## Search over share of Si replaced by Sb for a target density of states near the Fermi level in TiSi2 (Cmcm)

This section determines the share of Si replaced by Sb at which TiSi2 (Cmcm) has a density of states near the Fermi level of 0.403 states/eV per atom, within 0.010 states/eV per atom, using LAK in VASP. The crystal structures were relaxed with r2SCAN before these calculations. Calculations can only be run at 0, 5, 12.5 and 25 %.

At 5 %, the first run gives 0.313 states/eV per atom.

Too low so far. A single run cannot show the direction, so the next run is at 25 %, which gives 0.514 states/eV per atom.

According to a straight line through the last two runs, about 14.0 % should meet the target. The run at 12.5 %, the closest setting, gives 0.404 states/eV per atom.

This lies within the tolerance, and the search ends here.